Exercise: which of 9 crystals that contain yttrium has a formation energy of −0.2928 eV/atom, within 0.0600 eV/atom? The formation energy is calculated with PBE in Quantum ESPRESSO 7.5, one candidate at a time.

Below, volume per atom for each candidate, taken from earlier calculations.

| candidate | volume per atom (Å³) |
|---|---|
| LiY3Cd2Pd2 (R-3m) | 24.0 |
| LaY (R3m) | 34.8 |
| YScO3 (Pnma) | 12.5 |
| Y2Al2SiGe (Amm2) | 20.1 |
| YSc2Al2N5 (C2/m) | 11.0 |
| YTl3 (Cu3Au type) | 27.1 |
| Y3Sc2InN6 (P3m1) | 13.3 |
| YNi (Pnma) | 20.3 |
| YCoPb5 (P4/mmm) | 26.9 |

Use the trend found earlier for crystals that contain yttrium: a larger volume per atom mostly means a higher formation energy.

Candidate 1 is YCoPb5, which gives 0.0094 eV/atom.

This is too high, so a crystal with a smaller volume per atom comes next: LiY3Cd2Pd2, with a volume per atom of 24.0 Å³. It gives −0.2980 eV/atom.

LiY3Cd2Pd2 gives −0.2980 eV/atom, close enough to −0.2928 eV/atom. Two runs were needed.